ScCu (Cmcm): choosing the thickness of a film with (010) faces to reach a target mean nearest-neighbour distance

We want to find the thickness of a film with (010) faces at which ScCu (Cmcm) has a mean nearest-neighbour distance of 2.6300 Å, give or take 0.0008 Å. The runs use PBEsol in GPAW 26.7.0. We can run the calculation at 4.9, 9.9, 14.8 and 19.8 Å, and at no other setting.

We start at 14.8 Å and obtain 2.6446 Å. Too high so far. We need a second point to see the trend, and a run at 4.9 Å gives 2.6297 Å. This meets the target of 2.6300 Å within the tolerance, so no further runs are needed.